The question is at which pressure the product of resistivity and mean free path of CuAu (P4/mmm) reaches 8.279 ×10⁻¹⁶ Ω m², within 0.005 ×10⁻¹⁶ Ω m². It is answered by calculations with PBE in VASP. At settings other than 0, 1.5, 3, 4.5 and 6 GPa, no runs could be done.

A first run is made at 0 GPa. It gives 8.335 ×10⁻¹⁶ Ω m². Since the search began at an end of the range and the result there is too high, only one side of the range is left to examine. The calculation at 3 GPa gives 8.276 ×10⁻¹⁶ Ω m². This lies within the tolerance, and the search ends after two runs. Between the runs, exactly 8.279 ×10⁻¹⁶ Ω m² is reached at an interpolated setting of about 2.85 GPa.